### Target volume per atom for VGeSnC (R3m): search over pressure

Task: find the pressure at which the volume per atom of VGeSnC (R3m) reaches 17.9 Å³, within 0.1 Å³. Each run calculates the volume per atom with rev-vdW-DF2 in VASP. Each run must use one of the following settings: 0, 2, 4 and 8 GPa.

At 2 GPa, the first calculation gives 17.4 Å³. It is known that pressure lowers the volume per atom. As the value so far is too low, 0 GPa is chosen next and yields 17.9 Å³. This is within the tolerance, so the search ends.